I look among 12 crystals that contain cobalt for one with a volume per atom of 10.909 Å³, within 0.090 Å³. Each candidate is calculated separately with PET-OMat-S in UPET.

I list the known mean atomic mass for each candidate here.

| candidate | structure | mean atomic mass (u) |
|---|---|---|
| CaCo2O4 | spinel | 31.71 |
| Al2CoCu | Pmn2_1 | 44.11 |
| Co3NiSi4 | P2_1 | 43.48 |
| FeCo | P2/c | 57.39 |
| TiCo4Ir2W | Amm2 | 106.48 |
| Nb3Co12Mo | P4/mmm | 67.62 |
| Li2FeCoO4 | R-3m | 24.08 |
| MgCo2 | P6_3/mmc | 47.39 |
| Co3Ir4Ru | P2 | 130.84 |
| AlGaCoPd | P4mm | 65.51 |
| Co4NiCu2Ir | P2/m | 76.72 |
| VCo2Ge | Heusler | 60.36 |

I choose the candidates using a trend from earlier results: among crystals that contain cobalt, the volume per atom is mostly larger where the mean atomic mass is higher.

My first calculation is for Al2CoCu, which gives 12.591 Å³.

Too high. The next candidate should have a lower mean atomic mass, so I pick Li2FeCoO4 (24.08 u), which gives 8.396 Å³.

The last two results, joined by a straight line, point to a mean atomic mass of about 36.08 u. I pick CaCo2O4, the nearest remaining candidate with 31.71 u, which gives 10.958 Å³.

It matches the target of 10.909 Å³ within the tolerance, so this is the crystal I was looking for.